At what biaxial strain in the (001) plane does the Fermi velocity of Rh (fcc) come to 6.197 ×10⁵ m/s, within 0.020 ×10⁵ m/s? To find out, calculations were run with PBEsol in FLEUR MaX-R8.1. Calculations are available only at the settings -1.6, -0.8, 0, +0.8 and +1.6 %.

The first run, at +0.8 %, gives 6.117 ×10⁵ m/s. This is too low. A single run does not show which way the setting should move, so a second run is made at 0 %. It gives 6.207 ×10⁵ m/s. This is close enough to the target of 6.197 ×10⁵ m/s, and the search stops.